### Screening of crystals that contain phosphorus for a set minimum direct gap

G0W0@PBEsol calculations in VASP 6.6.1 are run one candidate at a time to find which of 9 crystals that contain phosphorus has a minimum direct gap of 2.265 eV, within 0.090 eV. PBEsol was used beforehand to relax the crystal structures.

The mean atomic mass of each candidate is already known and is listed below.

| candidate | structure | mean atomic mass (u) |
|---|---|---|
| Li9P2N | R-3m | 11.53 |
| GaInAsP | P3m1 | 72.61 |
| LiMgP | half-Heusler | 20.74 |
| In4AsP3 | Amm2 | 78.39 |
| Al2InP3 | Imm2 | 43.62 |
| AlBSbP | P3m1 | 47.63 |
| GaIn2AsP2 | Imm2 | 72.71 |
| Al3As2P | P3m1 | 43.63 |
| CaMg2P2 | P-3m1 | 30.13 |

Earlier results for crystals that contain phosphorus show that those with a higher mean atomic mass mostly have a smaller minimum direct gap, and this guides the choice.

1. First, LiMgP is calculated, giving 3.451 eV.
2. AlBSbP follows, as its mean atomic mass of 47.63 u is higher and the last result was too high. The result is 1.797 eV.
3. A straight line through the last two results puts the target at a mean atomic mass of about 40.02 u. Of those left, Al2InP3 comes nearest (43.62 u), and it gives 2.315 eV.

That value lies within the tolerance, and the search among crystals ends here after three runs.